The aim of this numerical experiment is to find the biaxial strain in the (11-20) plane at which the density of ZnTe (P6_422) reaches 6.23 g/cm³, within 0.02 g/cm³, using HSE06 calculations in the unnamed plane-wave code. Only the settings -2.4, -1.2, 0, +1.2 and +2.4 % are admissible in the runs, which means that the search proceeds over these values alone.

Starting at 0 %, we obtain 6.13 g/cm³.

As the current result is too low and stretching a crystal usually lowers its density, the search continues on the side this indicates, with -1.2 %. That run gives 6.22 g/cm³. That is close enough to the target, so the search stops at this point, having taken two runs.